**Screening of crystals of three elements for a chosen band gap**

The aim is a band gap of 5.842 eV (within 0.200 eV) among 12 crystals of three elements. HSE06 calculations in VASP treat one candidate at a time. Geometry relaxation had been carried out with PBEsol before these calculations.

The table below lists the known mean atomic mass of every candidate.

```
candidate     structure  mean atomic mass (u)
TiGeO4            P-6m2                    31
TaAlO4             Pnc2                    45
Y4SbP3            Pm-3m                    71
TaWO4           P-42_1m                    71
Al5In2As7         I-4m2                    64
Ga2In3Sb5            C2                   109
LiGaO2         I4_1/amd                    27
Na2CuBr3          P-3m1                    58
In3AsP2            P3m1                    80
CuBS2             I-42d                    35
ZrCoP      half-Heusler                    60
NaNiSe2            C2/c                    60
```

For crystals of three elements, earlier results show that a higher mean atomic mass mostly goes with a smaller band gap. This trend guides the choice of the next candidate.

Starting with TaAlO4 yields 5.218 eV. A lower mean atomic mass is needed, and TiGeO4 (31 u) is calculated next, returning 5.815 eV. After two runs, TiGeO4 is found to give 5.815 eV, which meets the target.